We searched among 14 crystals of space group P3m1 that contain tellurium for one with a density of 3.5 g/cm³, within 0.2 g/cm³, calculating the density of one candidate at a time with SevenNet-0 in SevenNet 0.13.0. For every candidate, the mean atomic mass had been known beforehand. The table below gave it.

```
candidate	mean atomic mass (u)
Mg4TeSe3	58
ZnCd2HgTe4	125
Hg2TeSe	152
Cd2TeS	96
Zn3TeS2	65
Cd6TeSeS4	84
HgPb2Te2Se	158
Mg2HgTe2Se	97
Zn2TeSe	84
Ge3TeSeS	76
Sn3TeSeS	99
MgCd2Te3	105
Hg3TeS2	132
KAlTe2	80
```

For crystals of space group P3m1 that contain tellurium, earlier results indicated that a higher mean atomic mass mostly went with a higher density. We used this to choose among the candidates.

The search started with Cd6TeSeS4. Its density was 4.9 g/cm³. Since the last result was too high, a candidate with a lower mean atomic mass was taken. For Mg4TeSe3 (58 u), 3.3 g/cm³ was obtained. This crystal met the target within the tolerance, and the search ended after two runs.